At which biaxial strain in the (001) plane does the in-plane stress of Cu2ZnSnSe4 (I-4) reach 0.7 GPa, give or take 0.1 GPa? Calculations with PBEsol in the unnamed code can answer that. The possible settings are -2, -1, +1 and +2 %. Runs at other values are not an option.

To begin with, a run at -1 % gives -0.7 GPa. With the current value too low, we can use a simple physical fact. More stretching needs more tensile stress. Following this, the search moves to +2 % and obtains 1.4 GPa. The last two runs, joined by a straight line, reach the target at roughly +1.0 %. So the next run is at +1 %, the nearest setting available, giving 0.7 GPa. This meets the target of 0.7 GPa within the tolerance, so no further runs are needed. In all, the search took three runs.